For SrMgSO (R3m), we look for the pressure that gives a minimum direct gap of 2.48 eV (within 0.01 eV). Calculations with PBE in Quantum ESPRESSO 7.5 will tell us. The available settings are 0, 4, 8, 12 and 16 GPa. No values in between can be computed here.

First try: 0 GPa. This gives 2.30 eV. The first run sat at the edge of the available settings. Its result was too low, so every remaining candidate lies on one side. We try 8 GPa and get 2.48 eV. That is within the tolerance, so the search ends.